Searching crystals of four elements for a chosen mean nearest-neighbour distance

We want to find, among 9 crystals of four elements, a crystal whose mean nearest-neighbour distance is 2.4678 Å, allowing 0.0200 Å. The mean nearest-neighbour distance is calculated for one candidate after another with PBEsol in VASP. Each candidate's mean atomic mass is known in advance. Here they are.

| candidate | structure | mean atomic mass (u) |
|---|---|---|
| Mn2NiCuSb2 | P-4m2 | 79.3 |
| NaPCO | R3m | 20.5 |
| Zr3CuPd3Si2 | P-62m | 79.2 |
| Al5GaAs2N4 | P31m | 34.2 |
| Al2GaInNi4 | Pmmm | 59.2 |
| LiCrSeS | Cm | 42.5 |
| CuAg4AuSn4 | Pm | 116.7 |
| Ga3In4AsP6 | R3m | 66.4 |
| LiCuIBr | P3m1 | 69.3 |

In earlier results for crystals of four elements, the mean atomic mass and the mean nearest-neighbour distance mostly rise together: a higher mean atomic mass tends to come with a larger mean nearest-neighbour distance. This informs which candidate we take.

Our first choice is Mn2NiCuSb2. The result is 2.5426 Å. We are above the target, so we move to a lower mean atomic mass and take LiCuIBr (69.3 u). The result is 2.4994 Å. Treating the last two results as lying on a straight line, we expect the target near a mean atomic mass of 62.0 u. We take Al2GaInNi4, whose mean atomic mass of 59.2 u is closest, and get 2.4865 Å. With this crystal the target of 2.4678 Å is met, and the search ends after three runs.